Finding the strain along [0001] under uniaxial stress that gives Zn2TeSe (P3m1) a chosen minimum direct gap

This section searches for the strain along [0001] under uniaxial stress that brings the minimum direct gap of Zn2TeSe (P3m1) to 1.137 eV, to within 0.010 eV, using GLLB-SC calculations in GPAW. The crystal structures had been relaxed with r2SCAN before these calculations. For this question the available settings are -3.6, -2.4, -1.2 and 0 %. No other values can be computed.

The result of the first run, at 0 %, is 1.064 eV. The search began at the edge of the available settings, where the result came out too low. This leaves one direction open, and the run with -1.2 % gives 1.131 eV. This is close enough to the target to fall within the tolerance, and the search finishes with two runs.